## Tuning the density of Ba2YCu3O8 (P4/mmm) through the biaxial strain in the (001) plane

For Ba2YCu3O8 (P4/mmm), we look for the biaxial strain in the (001) plane that brings the density to 6.641 g/cm³, allowing a deviation of 0.010 g/cm³, and we do so by running r2SCAN calculations in VASP. We should keep in mind that runs are possible only at -1, 0, +1 and +2 %.

At 0 %, the first calculation gives a value of 6.563 g/cm³. To correct a value that is too low, we use the fact that stretching a crystal usually lowers its density. It points to -1 % as the next setting, for which we find 6.647 g/cm³.

That falls within the tolerance, so no further runs are needed, and the search is complete after two runs. If we interpolate between the runs, the value of exactly 6.641 g/cm³ corresponds to about -0.93 %.